This search goes through 12 crystals that contain arsenic looking for a minimum direct gap of 0.908 eV (tolerance 0.070 eV). Each candidate is calculated on its own, using rev-vdW-DF2 in CP2K. Before these calculations, all structures had been relaxed with r2SCAN.

Known mean atomic mass values for the candidates:

| candidate | structure | mean atomic mass (u) |
|---|---|---|
| Al7As6P | R3m | 47.8 |
| Sr2Ca2As2O | Cmm2 | 60.2 |
| AlAs | wurtzite | 51.0 |
| Ga7BAs8 | Pm | 68.6 |
| Sr3As4 | Fdd2 | 80.4 |
| Ga7As6P | R3m | 69.2 |
| NaAsF4 | R-3m | 29.0 |
| Al3GaAs2P2 | Pm | 45.3 |
| Al2GaAsP2 | Imm2 | 43.4 |
| GaIn2AsP2 | Imm2 | 72.7 |
| Ga2In2AsP3 | Pmm2 | 67.1 |
| AlInAsP | Pm | 61.9 |

For crystals that contain arsenic, past results show mean atomic mass and minimum direct gap mostly moving in opposite directions: a higher mean atomic mass, a smaller minimum direct gap. That steers the search.

1. AlAs goes first and gives 1.802 eV.
2. Too high, so we chose AlInAsP, with a higher mean atomic mass of 61.9 u. It gives 0.922 eV.

This is the crystal we were looking for, found after two runs.